This memo tracks a search over 9 crystals that contain tin. Target Debye temperature: 355 K, within 10 K. Runs use SevenNet-0 in SevenNet 0.13.0, one crystal at a time. Candidates and their known mean atomic mass:

| candidate | structure | mean atomic mass (u) |
|---|---|---|
| CdSi2SnO7 | C2 | 36.3 |
| In2GeSnO7 | Cm | 48.5 |
| SnSe | rock salt | 98.8 |
| Ca3SnS | Pm-3m | 54.2 |
| SiGe2SnO8 | P-1 | 35.0 |
| CdSnO3 | R32 | 55.8 |
| PtSnSeS3 | Ima2 | 81.5 |
| Sn4TeSeS2 | P2/m | 93.2 |
| BaCaSn2O6 | Fm-3m | 51.1 |

Earlier results for crystals that contain tin show that a higher mean atomic mass mostly goes with a lower Debye temperature. This guides the choice.

We start with BaCaSn2O6. Result: 503 K. Too high. We choose PtSnSeS3, with a higher mean atomic mass of 81.5 u. It gives 178 K. Too low. Next is a crystal with a lower mean atomic mass: CdSnO3, at 55.8 u. It gives 359 K. That matches the target of 355 K. This is the crystal sought.